Which of the films that contain tellurium has the band gap we want?

Among 13 films that contain tellurium, which one has a band gap of 1.0 eV, within 0.1 eV? I find out with PBEsol calculations in the unnamed code, one crystal at a time.

Before starting, I list the mean nearest-neighbour distance of the candidates, which earlier calculations have already provided.

| candidate | crystal structure | film | mean nearest-neighbour distance (Å) |
|---|---|---|---|
| Ba2TiMnTeSe5(10-10) | – | 12 Å, Te at the surface | 2.638 |
| Pb5TeSeS3(11-20) | R3m | 4.3 Å | 2.752 |
| Pb5Te2Se2S(11-20) | R3m | 6.6 Å | 2.798 |
| In4Te3O3(010) | Cm | 4.2 Å | 2.305 |
| ZnSnTeSe(11-20) | R3m | 8.1 Å | 2.553 |
| Mg5Zn10Te9Se6(100) | – | 11 Å, Se at the surface | 2.532 |
| CdTe(110) | zinc blende | 13.8 Å | 2.775 |
| GeTe2O6(010) | P2_1/c | 13.8 Å | 1.889 |
| Cd4HgTe4Se(100) | Imm2 | 9.1 Å | 2.702 |
| ScTe(11-20) | NiAs type | 18.2 Å | 2.867 |
| In2GeTe(110) | I-42d | 6.8 Å | 2.702 |
| ZnBeTe2(110) | I-42d | 4.1 Å | 2.405 |
| Sn3Te2S(10-10) | P-3m1 | 7.5 Å | 2.800 |

To pick candidates, I rely on what earlier results show for films that contain tellurium: those with a larger mean nearest-neighbour distance mostly have a smaller band gap.

For Sn3Te2S(10-10), the first candidate, I get a band gap of 0.5 eV. Since the value is too low, I move to Ba2TiMnTeSe5(10-10), whose mean nearest-neighbour distance is smaller at 2.638 Å. The result is 0.0 eV. The rule of thumb fails for Ba2TiMnTeSe5(10-10), whose result moved away from the target. Clearly mean nearest-neighbour distance does not decide everything. I continue. Since the value is too low, I move to In4Te3O3(010), whose mean nearest-neighbour distance is smaller at 2.305 Å. The result is 1.5 eV. I draw a straight line through the last two points and read off a mean nearest-neighbour distance of about 2.416 Å. Among those left, ZnBeTe2(110) (2.405 Å) is nearest, and I get 2.6 eV. This does not follow the rule of thumb: the result for ZnBeTe2(110) is further from the target. So mean nearest-neighbour distance is not everything, and the search goes on. Since the value is too high, I move to ZnSnTeSe(11-20), whose mean nearest-neighbour distance is larger at 2.553 Å. The result is 1.0 eV. So this crystal is the one I wanted, and I stop here.